Mean nearest-neighbour distance of LiGaO2 (P4/mmm) as a function of strain along [100] under uniaxial stress

Task: find the strain along [100] under uniaxial stress that brings the mean nearest-neighbour distance of LiGaO2 (P4/mmm) to 1.912 Å (tolerance 0.001 Å). Method: PBEsol, program: Quantum ESPRESSO 7.5. Runs can be carried out at -3.6, -2.4, -1.2 and 0 % and at no other setting.

The first run, at 0 %, gives 1.908 Å. The first run lies at a limit of the range, and its result is too low. Only one direction is left. The run at −1.2 % gives 1.912 Å. The result lies within the tolerance, and the search stops here, after two runs.